# Looking among crystals of space group R3m that contain nitrogen for a given elastic constant C12

Among 12 crystals of space group R3m that contain nitrogen, we look for one with an elastic constant C12 of 73.5 GPa, to within 5.0 GPa. Each candidate is calculated in turn with PET-OMAD-S, using UPET.

For each candidate the volume per atom is known from earlier calculations, and the values are as follows.

| candidate | volume per atom (Å³) |
|---|---|
| In2B3N5 | 9.355 |
| Ga2In2AsN3 | 15.990 |
| TiRuCN | 9.793 |
| InBAsN | 14.778 |
| Zr3CN | 14.744 |
| Al4As2PN | 18.895 |
| ZrHfTi2N4 | 10.453 |
| HfTi3CN3 | 10.002 |
| AlIn4As3N2 | 21.536 |
| YScN2 | 15.969 |
| ZrVCN | 10.354 |
| Ga4InAs2N3 | 16.340 |

We are guided by earlier results for crystals of space group R3m that contain nitrogen, in which those with a larger volume per atom mostly show a lower elastic constant C12.

1. The search begins with HfTi3CN3, whose elastic constant C12 turns out to be 120.5 GPa.
2. Too high. The next candidate, Zr3CN, has a larger volume per atom of 14.744 Å³ and gives 75.7 GPa.

This crystal satisfies the requirement, and we can stop after two runs.